The target is a band gap of 5.39 eV, within 0.30 eV, among 10 crystals of three elements. Each candidate is calculated in turn with GLLB-SC, using GPAW 26.7.0. The geometries used here come from an earlier relaxation with PBEsol.

Below, the candidates appear with their mean atomic mass, which is known in advance.

| candidate | structure | mean atomic mass (u) |
|---|---|---|
| CsAsF6 | R-3 | 40 |
| Ga4As3P | Pmm2 | 67 |
| Li2Si2O5 | Ccc2 | 17 |
| KCuO2 | C2/m | 34 |
| MgSnO3 | R3c | 38 |
| Zn3SeS2 | R3 | 57 |
| CdGeO3 | R-3 | 47 |
| TaNbO5 | Pm | 51 |
| GaAl3N4 | P-43m | 26 |
| ZnGa2S4 | I-4 | 48 |

In earlier results for crystals of three elements, crystals whose mean atomic mass is higher mostly had a smaller band gap. The search follows this rule within the family.

The search opens with CdGeO3, whose band gap comes out as 3.43 eV.

With the result too low, MgSnO3 is chosen for its lower mean atomic mass of 38 u. It returns 4.74 eV.

The last two points, taken on a straight line, suggest a mean atomic mass of about 34 u. The best remaining match is KCuO2, with 34 u, and its result is 1.80 eV.

KCuO2 does not follow the rule of thumb: its result lies further from the target. The mean atomic mass is only part of the picture. With the result too low, Li2Si2O5 is chosen for its lower mean atomic mass of 17 u. It returns 9.24 eV.

A straight line through the last two results puts the target at a mean atomic mass of about 26 u. Of the remaining candidates, GaAl3N4 comes nearest (26 u) and gives 5.45 eV.

That value meets the target of 5.39 eV, so this crystal is the one looked for.